The target is an elastic constant C44 of 71.1 GPa, within 3.0 GPa, among 11 crystals of space group P-3m1 that contain oxygen. Each candidate is calculated in turn with MACE-MPA-0, using MACE.

Below, the formation energy of each candidate is given as found in earlier calculations.

| candidate | formation energy (eV/atom) |
|---|---|
| MgCu2SiO4 | -1.5218 |
| AlGa3Cu4O8 | -1.6437 |
| YbLaAl2O6 | -3.0060 |
| ZrPb2O6 | -1.7262 |
| Ba3ZrNb2O9 | -3.0510 |
| Ce2TiO6 | -3.3336 |
| Cu2GeSnO4 | -1.0299 |
| Ba3Zr2HfO9 | -3.4293 |
| Ba3Nb2SnO9 | -2.7078 |
| Nb3CO2 | -1.3595 |
| Ba3ZrTi2O9 | -3.2712 |

For crystals of space group P-3m1 that contain oxygen, earlier results show that the elastic constant C44 is mostly lower where the formation energy is higher. This rule guides which candidate comes next.

For Ba3ZrNb2O9, the first candidate, the calculation gives 82.6 GPa. Too high a value calls for a higher formation energy. The candidate Ba3Nb2SnO9, with -2.7078 eV/atom, is calculated next and gives 32.7 GPa. Linear estimate: a formation energy near -2.9719 eV/atom. The closest remaining candidate is YbLaAl2O6, at -3.0060 eV/atom, with a result of 64.0 GPa. Search outcome: based on the results so far and the rule that guided the search, the wanted crystal should have a formation energy between -3.0510 eV/atom and -3.0060 eV/atom. None of the untried candidates falls in that range. The closest result was that of YbLaAl2O6, at 64.0 GPa.